**Searching among films that contain aluminium for a crystal with a chosen electron affinity**

This workflow searches 14 films that contain aluminium for one whose electron affinity equals 4.098 eV to within 0.090 eV, calculating candidates one after another with PBEsol in GPAW. As a starting point, the workflow draws on earlier calculations of the band gap, listed here for every candidate.

| candidate | crystal structure | film | band gap (eV) |
|---|---|---|---|
| Al2GaSb2As(100) | Imm2 | 4.2 Å | 1.5 |
| AlBAsN(11-20) | R3m | 4.9 Å | 0.3 |
| Al2Ga3InSb6(10-10) | P31m | 13.1 Å | 0.7 |
| AlAgTe2(11-20) | P3m1 | 6.6 Å | 0.5 |
| AlAgSeS(010) | Cc | 8.2 Å | 1.8 |
| AlBiO3(11-20) | R3c | 10.7 Å | 2.1 |
| Al3InN4(11-20) | P3m1 | 4.8 Å | 1.1 |
| Al2InP3(100) | I-4m2 | 5.9 Å | 0.4 |
| AlBN2(100) | Pmn2_1 | 9.9 Å | 2.9 |
| AlGa4InAs6(010) | Cm | 18.2 Å | 0.8 |
| ScAl2InO6(10-10) | P-3m1 | 8.4 Å | 2.0 |
| ScAlN2(110) | P4/mmm | 6.4 Å | 1.3 |
| Al4Sb3As(010) | Cm | 8.6 Å | 0.7 |
| Al3As2P(11-20) | P3m1 | 9.9 Å | 0.7 |

Among films that contain aluminium, earlier results show that those with a larger band gap mostly have a smaller electron affinity. This guides the choice of the next candidate.

The first calculation, for AlGa4InAs6(010), yields 4.251 eV. This is too high, so the next candidate should have a larger band gap. The choice is Al3InN4(11-20), whose band gap is 1.1 eV, and it gives 4.157 eV. Since the result lies within the tolerance around the target of 4.098 eV, this crystal is the one sought, and the search is complete.